**Selecting a crystal by bulk modulus from crystals of space group P4/mmm**

A bulk modulus of 38.16 GPa, within 7.00 GPa, is the target for a search among 11 crystals of space group P4/mmm. The calculations use MACE-MPA-0 in MACE, one candidate after another. The volume per atom of each candidate is known from earlier calculations and is listed below.

```
candidate    volume per atom (Å³)
TaAl2Rh                      15.2
Mg2ZnPd                      16.7
AuPt                         16.7
ZrHfCN                       12.2
SrCu3O4                      13.8
Ca2LiGaO4                    12.4
TiNbO4                       10.2
Sn2Pb2Te3Se                  33.0
Mn2Ni9Pt                     11.7
CdCoO2                       12.1
RbLaGe2O6                    11.8
```

Among crystals of space group P4/mmm, a larger volume per atom has mostly gone with a lower bulk modulus in earlier results, and the search uses this as a guide.

1. The search starts with TiNbO4, which gives 240.09 GPa.
2. Too high, so the search moves to a larger volume per atom. The choice is Sn2Pb2Te3Se, with 33.0 Å³, which gives 38.88 GPa.

Its result meets the target of 38.16 GPa within the tolerance, and the search among the crystals ends.